The task is to find the shear strain between [110] and [001] at which the minimum direct gap of SrTiO3 (cubic perovskite) reaches 3.57 eV, within 0.01 eV. Calculations with HSE06 in VASP answer this. These calculations start from structures relaxed with r2SCAN. Calculations are available only at 0, +1.12, +2.25 and +3.38 %.

The starting point is +2.25 %. There the value is 3.59 eV. The result is too high. A single run cannot show the direction. The next run is at +3.38 %, and it gives 3.53 eV. Between +2.25 % and +3.38 % there is no further setting. Their results enclose the target of 3.57 eV. Neither lies within the tolerance. +2.25 % is closest, with 3.59 eV. The target would be reached at about +2.6 % on a straight line.